The aim is to find the share of Ga replaced by Al at which the formation energy of BaSrGa8 (C2/m) reaches -0.2322 eV/atom, within 0.0090 eV/atom. Calculations with PBE in GPAW 26.7.0 are used. Calculations are available only at 0, 12.5, 50, 87.5 and 100 %.

A first run at 12.5 % gives -0.4059 eV/atom. This is too low, and one run does not show which way to go. A second run at 50 % gives -0.3565 eV/atom. The step was too small. Going further, to 87.5 %, gives -0.2681 eV/atom. The direction was right, the step too short. A run further on, at 100 %, gives -0.2368 eV/atom. This is within tolerance of the target, -0.2322 eV/atom, and the search ends after four runs.